# A target formation energy among crystals of space group Cmm2

Which of these 9 crystals of space group Cmm2 has a formation energy of −2.533 eV/atom, give or take 0.100 eV/atom? We go through them one by one, computing the formation energy with PBEsol in VASP. To start with, this is the mean nearest-neighbour distance of each candidate from earlier calculations:

| candidate | mean nearest-neighbour distance (Å) |
|---|---|
| Zr2GeSnO8 | 1.9840 |
| TaVIr2O8 | 1.9272 |
| Mg3HgSe2S2 | 2.4966 |
| Ba3Ti2SnO9 | 2.1114 |
| Hf2NbMoC4 | 2.2174 |
| ZnCd3Te2Se2 | 2.5865 |
| Ba2SrTi3O9 | 2.0832 |
| TaCu3Se2S2 | 2.3432 |
| Co13Rh3 | 2.4460 |

We lean on earlier results for crystals of space group Cmm2 here, which show that those with a larger mean nearest-neighbour distance mostly also have a higher formation energy. We start with Co13Rh3, and its formation energy comes out as 0.034 eV/atom. We're above the target, so we pick Zr2GeSnO8, whose mean nearest-neighbour distance of 1.9840 Å is smaller. That gives −2.571 eV/atom. With that result, close to −2.533 eV/atom, this crystal is the one the search was looking for.